For MgO (rock salt), the aim was to find the thickness of a film with (110) faces at which the electron affinity reaches 2.109 eV, to within 0.004 eV. The calculations were made with r2SCAN+D4 in VASP. The structures were not relaxed in these calculations but had been relaxed with r2SCAN before. Only the settings 6, 10.4, 14.9 and 19.3 Å can be run, and no values in between.

The calculation at 10.4 Å, the first of the series, gave 2.160 eV. Since the value was too high and the direction was not yet known, I made a second run at 19.3 Å, obtaining 2.097 eV. With the target between the values at 10.4 Å and 19.3 Å, I chose 14.9 Å in between. It gave 2.108 eV. With this result the target is met within the tolerance, after three runs.